## Finding the pressure at which LaLuMgO4 (I4mm) reaches a target band gap

Here the pressure is varied until the band gap of LaLuMgO4 (I4mm) comes to 2.874 eV, allowing 0.005 eV either way. Each run is a PBE calculation in FLEUR MaX-R8.1. For the structures themselves, a relaxation with r2SCAN was done first, and these calculations start from it. The set of settings is fixed at 0, 3, 6, 9 and 12 GPa, and runs outside that set are not possible.

The first calculation is at 12 GPa and yields 2.836 eV. At an end of the range, the first value was too low. There is nothing further out to try, so the search steps inward to 6 GPa, where the value is 2.885 eV. Going between 6 GPa and 12 GPa, where the target must lie, the run at 9 GPa gives 2.860 eV. Between the neighbouring settings 6 GPa and 9 GPa the result passes through 2.874 eV, but neither run lands within tolerance, so no setting qualifies. The nearest is 6 GPa, giving 2.885 eV. A linear estimate between the two places the target near 7.3 GPa.

For reference, the table below lists every run from above in the order they were run.

| pressure (GPa) | band gap (eV) |
|---|---|
| 12 | 2.836 |
| 6 | 2.885 |
| 9 | 2.860 |